The number of layers required for the energy above the bulk of PtO2 (P6_3mc) to reach 0.777 J/m², within a tolerance of 0.004 J/m², is located by a series of MACE-MPA-0+D3(BJ) runs in MACE 0.3.16. No settings other than 1, 2, 3 and 5 layers were available for the calculations.

At 1 layer, a value of 0.667 J/m² is obtained.

The value from the first run at an extreme setting was found to be too low, which left settings on one side only. 3 layers was taken next and gave 0.768 J/m².

The last step went in the right direction but not far enough, so 5 layers is tried next, giving 0.779 J/m².

This result is within the tolerance, so the search was concluded.